The aim of this search is a shear modulus of 146.3 GPa within 5.0 GPa among 10 crystals that contain scandium. The shear modulus of each candidate was calculated individually with PET-MAD-S 1.6 in UPET 0.3.1.

Earlier calculations provide the formation energy for each candidate, as listed in the following table.

| candidate | formation energy (eV/atom) |
|---|---|
| LiScSn (half-Heusler) | -0.397 |
| ScZrN2 (R-3m) | -2.136 |
| Sc2AlIn3N6 (C2/m) | -0.881 |
| Sc2InN3 (P-3m1) | -1.458 |
| ScAlP2 (P3m1) | -0.881 |
| YSc2N3 (P4/mmm) | -2.076 |
| NaSc2AgSe4 (P4/mmm) | -1.406 |
| ScAlAs2 (P3m1) | -0.785 |
| Sc2InF9 (Cmmm) | -3.791 |
| ScInN2 (I-42d) | -0.985 |

In earlier results for crystals that contain scandium, the ones whose formation energy is higher mostly have a shear modulus that is lower. This trend, which I apply only within crystals that contain scandium, guided the choice.

The shear modulus of Sc2InN3, the first candidate, is 129.2 GPa. To raise the result, I turned to YSc2N3, which has a lower formation energy of -2.076 eV/atom. Its result is 142.8 GPa. That is within the tolerance of the target, and I stopped the search at this crystal.